Which of the sheets that contain sulfur has the wanted electron affinity

Sought is a crystal among 15 sheets that contain sulfur whose electron affinity lies within 0.1 eV of 4.7 eV. Calculations use r2SCAN in VASP 6.6.1, one candidate after another. All structures come from an earlier relaxation with PBEsol, a different method.

Given data: the band gap of every candidate, taken from earlier calculations.

| candidate | band gap (eV) |
|---|---|
| ZrHf2SeS5 | 1.3 |
| HfSn3Se2S6 | 0.9 |
| PtSnSe2S2 | 1.0 |
| ZrHf2S6 | 1.5 |
| Bi2Sb2Te2SeS3 | 1.4 |
| CrSBr | 1.1 |
| ZrHfS4 | 1.4 |
| In4Se5S | 0.7 |
| HfSn3Se6S2 | 0.6 |
| TaSeSI2 | 1.6 |
| Pt2Se3S | 1.7 |
| Zr2Se3S | 1.2 |
| Hf3SnS8 | 0.5 |
| Zr8TeSe3S12 | 0.8 |
| HfSnS4 | 0.7 |

Since earlier results for sheets that contain sulfur mostly pair a larger band gap with a smaller electron affinity, this trend directs the search.

Candidate one, Hf3SnS8, has an electron affinity of 6.3 eV. Since the value is too high, the search moves to a larger band gap. The choice is Bi2Sb2Te2SeS3 (1.4 eV), which gives 4.7 eV. The search therefore ends here, after two runs, with the crystal that reaches 4.7 eV.